### Progress on a search of crystals of space group P4/mmm by Debye temperature

Using PET-MAD-S 1.6 in UPET 0.3.1, we calculate the Debye temperature of 12 crystals of space group P4/mmm one at a time until we find one at 181.60 K, within 20.00 K. Below are the values of mean nearest-neighbour distance for all candidates, as obtained in earlier calculations.

| candidate | mean nearest-neighbour distance (Å) |
|---|---|
| LaYP2 | 2.938 |
| HfTiC2 | 2.250 |
| HgPbSe2 | 2.989 |
| Al2CuIr | 2.580 |
| ZrSiN2 | 2.233 |
| SrLi4Se2Cl2 | 2.587 |
| HfPdGe2 | 2.800 |
| Zr2TiZn | 2.929 |
| BaAl4Si3 | 2.666 |
| BaMg2Pb | 3.343 |
| TiNbB2 | 2.283 |
| TiTa2Nb2Ru5 | 2.703 |

We let earlier results guide the search. For crystals of space group P4/mmm, those with a larger mean nearest-neighbour distance have mostly shown a lower Debye temperature. A first run for Al2CuIr yields 410.41 K. Since the value is too high, we picked HgPbSe2, which has a larger mean nearest-neighbour distance of 2.989 Å. The result is 183.55 K. That matches the target of 181.60 K within the tolerance, and the search ends after two runs.